This search covers 17 single layers. The aim is an ionisation energy of 6.506 eV, with a tolerance of 0.070 eV, and the ionisation energy is computed with rSCAN in VASP 6.6.1 for one candidate at a time.

For each candidate, the band gap is known from previous calculations, as listed below.

| candidate | band gap (eV) |
|---|---|
| CuCl | 2.0 |
| InS | 2.3 |
| WTe2 | 1.1 |
| MoSe2 | 1.5 |
| WMoSe2S2 | 1.7 |
| BiSb3Te3Se3 | 0.7 |
| GaS | 2.8 |
| AlN | 3.4 |
| MgBr2 | 4.3 |
| InTe | 1.8 |
| ZrTe2 | 0.8 |
| SnS2 | 2.0 |
| BN | 5.2 |
| SnPbBr4 | 2.5 |
| ZnCl2 | 5.4 |
| InSe | 1.9 |
| CuBr | 2.0 |

Within single layers, earlier results link a larger band gap to a higher ionisation energy in most cases. This relation shapes the choice of candidates.

The first candidate is BiSb3Te3Se3, and its ionisation energy comes out as 5.395 eV. The target lies higher, so we went to a crystal with a larger band gap: GaS, at 2.8 eV, which gives 6.490 eV. That matches the target of 6.506 eV within the tolerance, and the search ends after two runs.